The question addressed is at which strain along [0001] under uniaxial stress the uniaxial stress of Sn3SeS5 (P3m1) comes to −0.8 GPa, within 0.1 GPa. It is answered with PBE+D3(BJ) calculations in GPAW 26.7.0. Runs are restricted to -3, -1.5, +1.5 and +3 %.

A value of 0.4 GPa results from the initial run at +1.5 %. The value obtained so far is too high. Since more stretching needs more tensile stress, −3 % was run next, and −1.0 GPa was obtained.

The target is enclosed by the runs at −3 % and +1.5 %, so −1.5 % is calculated next and gives −0.5 GPa. Between the adjacent settings −3 % and −1.5 % the result passes −0.8 GPa, but neither run is within the tolerance. The search therefore ends with no setting found. −1.0 GPa, for −3 %, is the closest value, and a straight line between the two results reaches −0.8 GPa at about −2.4 %.